**Screening crystals that contain molybdenum for a target density of states near the Fermi level**

To find which of 11 crystals that contain molybdenum has a density of states near the Fermi level of 1.013 states/eV per atom within 0.030 states/eV per atom, I calculated the density of states near the Fermi level for one candidate at a time with vdW-DF-cx in SIESTA 5.4.2.

The mean atomic mass is already known for every candidate, as listed below.

| candidate | mean atomic mass (u) |
|---|---|
| WMoN2Cl2 (P-6m2) | 63 |
| Co2MoB4 (Immm) | 37 |
| TaMoTe2S2 (P-6m2) | 99 |
| WMoBr2N2 (P-6m2) | 78 |
| TaW2Mo (P4/mmm) | 161 |
| WMoSe6 (Amm2) | 94 |
| TaIrWMo (F-43m) | 163 |
| RuMo (P-3m1) | 99 |
| RuMo (R-3m) | 99 |
| MoGe (P2_13) | 84 |
| CoRe6Mo (P-6m2) | 159 |

What helps in picking candidates is that, for crystals that contain molybdenum, earlier results mostly pair a higher mean atomic mass with a higher density of states near the Fermi level. First up is WMoSe6, with a density of states near the Fermi level of 0.455 states/eV per atom. Too low. A higher mean atomic mass should help, so TaW2Mo is next, with a mean atomic mass of 161 u, and it gives 0.381 states/eV per atom. So TaW2Mo didn't follow the trend. Its result is further off, and the mean atomic mass is evidently not all that counts. To bring the value up, the next candidate needs a higher mean atomic mass. That is TaIrWMo, with 163 u, which gives 1.036 states/eV per atom. So this crystal is the one, found after three runs.